Using revPBE+D3 in SIESTA, the band gap is calculated for candidates from 10 crystals that contain gallium in turn until one lies within 0.100 eV of 1.748 eV. Geometries come from a prior relaxation with PBE.

The candidates and their known mean atomic mass are as follows.

| candidate | mean atomic mass (u) |
|---|---|
| Ga2In2As3P (R3m) | 78.1 |
| AlGaBi2 (Cm) | 128.7 |
| GaAs (zinc blende) | 72.3 |
| GaAlP2 (Cm) | 39.7 |
| GaAlAs2 (Cm) | 61.6 |
| AlGa5As6 (Cm) | 68.8 |
| GaAlN2 (P3m1) | 31.2 |
| GaAlSb2 (Cm) | 85.1 |
| GaAlN2 (Cm) | 31.2 |
| AlGaIn2As3P (R3m) | 72.8 |

The candidates are crystals that contain gallium. For such crystals that contain gallium, earlier results link a higher mean atomic mass with a smaller band gap in most cases. The choice relies on this link. Starting with GaAlSb2, the result is 0.457 eV. The value falls short of the target, so the search moves to a lower mean atomic mass. GaAlP2, at 39.7 u, gives 1.705 eV. The value falls inside the tolerance. This is the crystal the search was for.